## Crystals that contain gallium: search for a set maximum zone-centre phonon frequency without LO shift

The target was a maximum zone-centre phonon frequency without LO shift of 310.1 cm⁻¹, within 7.0 cm⁻¹, among 11 crystals that contain gallium. Each candidate was calculated separately with LDA in CP2K. The mean nearest-neighbour distance of each candidate was known from earlier calculations and is listed in the table below.

```
candidate   structure  mean nearest-neighbour distance (Å)
AlGa3Sb4         P3m1                               2.6235
GaInSbP          Pmm2                               2.5007
AlGaCu2Te4        I-4                               2.5598
GaIn2As2P          Cm                               2.4412
GaIn2SbAs2       Imm2                               2.5309
ZnAlGaSe4         I-4                               2.3983
GaIn2Sb3        I-4m2                               2.7214
Ga2SbAs3         P3m1                               2.4822
GaP              R-3m                               2.2731
GaIn3Sb4        P-43m                               2.7077
GaIn2Sb2P       I-4m2                               2.5996
```

Earlier results for crystals that contain gallium had shown that those with a larger mean nearest-neighbour distance mostly had a lower maximum zone-centre phonon frequency without LO shift. This guided the choice of candidates.

The first candidate was ZnAlGaSe4, with a maximum zone-centre phonon frequency without LO shift of 375.0 cm⁻¹.

The value lay above the target. GaInSbP, with a larger mean nearest-neighbour distance of 2.5007 Å, was calculated next and gave 310.1 cm⁻¹.

With this result, the crystal that had been sought was found after two runs.